### Finding the biaxial strain in the (001) plane that gives MgZnTe2 (P-4m2) a chosen minimum direct gap

For MgZnTe2 (P-4m2), the minimum direct gap should reach 1.288 eV, within 0.010 eV. The task is to find the biaxial strain in the (001) plane at which this happens. Each run is a PBEsol calculation in VASP 6.6.1. Runs are possible only at the following settings: 0, +1, +2 and +3 %.

The first run, at +1 %, gives 1.477 eV. This is too high. One result is not enough to tell which way to change the setting. I therefore tried +3 %, which gives 1.294 eV. This result is within the tolerance of the target. The search ends here.